Problem: which of 9 crystals of space group Cm that contain sulfur has a Debye temperature of 203.88 K, within 3.00 K? We calculate the Debye temperature one candidate at a time, with Stillinger-Weber in LAMMPS 22 Jul 2025.

The following table lists the mean atomic mass of each candidate, which is known beforehand.

| candidate | mean atomic mass (u) |
|---|---|
| ZnHg3Se2S2 | 111 |
| ZnCd3Te2SeS | 96 |
| Zn3CdTeSeS2 | 72 |
| Zn5HgTe5S | 100 |
| ZnCd2Hg3Te3S3 | 114 |
| Hg2SeS | 128 |
| Hg4TeSe2S | 140 |
| Cd4TeSe2S | 96 |
| Hg7Te5S2 | 150 |

Earlier results give us a guide for crystals of space group Cm that contain sulfur. In them, the mean atomic mass and the Debye temperature mostly move in opposite directions. So a higher mean atomic mass points to a lower Debye temperature.

1. Step 1: calculate Hg7Te5S2. The result is 149.13 K.
2. Too low. Next comes Hg2SeS, with a lower mean atomic mass of 128 u. It yields 182.74 K.
3. The linear estimate gives a mean atomic mass of 114 u. The best match left is ZnCd2Hg3Te3S3, at 114 u. The calculation gives 202.51 K.

The tolerance is met. We have found the crystal after three runs.